**Adjusting the biaxial strain in the (0001) plane to set the density of HfN (NiAs type)**

For HfN (NiAs type), we search for the biaxial strain in the (0001) plane that brings the density to 13.89 g/cm³ within 0.03 g/cm³. Each run is a PET-MAD-S 1.6 calculation in UPET 0.3.1. Only the settings -3, -2, -1 and 0 % can be computed, and the search is restricted to these values.

We start at −3 % and obtain 14.60 g/cm³.
The result so far is too high, and stretching a crystal usually lowers its density. On that basis the search continues with −1 %, which returns 14.13 g/cm³.
Following a straight line through the last two runs leads to roughly 0.0 %. The closest available setting, 0 %, yields 13.90 g/cm³.
This is within the tolerance, so the search ends here.